Using LDA in VASP, the biaxial strain in the (001) plane was adjusted from run to run to bring the maximum atomic spin moment of V3MoSe8 (C2/m) to 0.868 μB, within 0.009 μB. All structures were relaxed with PBEsol in an earlier step, and were not relaxed again for these calculations. The available settings are limited to -2.4, -1.6, -0.8 and 0 %.

At 0 %, the starting point, the result is 0.930 μB. The first run used a setting at one end of the available range, and its value was too high. Only settings on one side therefore remain, and the next is -0.8 %, which gives 0.873 μB. As this is close enough to the target of 0.868 μB, no further runs were needed.